# Which biaxial strain in the (001) plane gives GaAlN2 (Cm) the minimum direct gap we want?

Using HSE06@PBE in GPAW 26.7.0, I look for the biaxial strain in the (001) plane at which the minimum direct gap of GaAlN2 (Cm) equals 4.40 eV, within 0.01 eV. Before these calculations, I relaxed the crystal structures with a different method, r2SCAN. Runs are available at -2.4, -1.6, -0.8 and 0 % and at no other setting.

My first run, at -0.8 %, gives 4.35 eV. The result falls short of the target, and a single run gives no direction. I therefore try 0 %, which yields 4.28 eV. I fit a straight line to the last two runs and read off about -1.37 %. The run at -1.6 %, the nearest available setting, gives 4.41 eV. This is close enough. The answer is -1.6 %, with 4.41 eV.

The following table gathers the runs described above, listed in the order I ran them.

\begin{tabular}{lr}
\hline
strain (\%) & minimum direct gap (eV) \\
\hline
-0.8 & 4.35 \\
0 & 4.28 \\
-1.6 & 4.41 \\
\hline
\end{tabular}